Biaxial strain in its plane and the mean nearest-neighbour distance of WTe2 (single layer)

The task is to find the biaxial strain in its plane at which WTe2 (single layer) has a mean nearest-neighbour distance of 2.705 Å, within 0.002 Å. The runs use Stillinger-Weber in LAMMPS. The calculations can be done at -1.5, -0.75, 0, +0.75 and +1.5 % and at no other setting.

At +1.5 %, the first run gives 2.753 Å.
Because stretching a crystal usually moves its atoms apart and the current value is too high, the next setting to try is 0 %. This yields 2.730 Å.
From the last two runs, a straight line puts the target at about −1.63 %. At −1.5 % the value is 2.706 Å.
The target was 2.705 Å. This result is within the tolerance, so the search ends.

The following table gives each run in the order it was made.

| strain (%) | mean nearest-neighbour distance (Å) |
|---|---|
| 1.5 | 2.753 |
| 0 | 2.730 |
| −1.5 | 2.706 |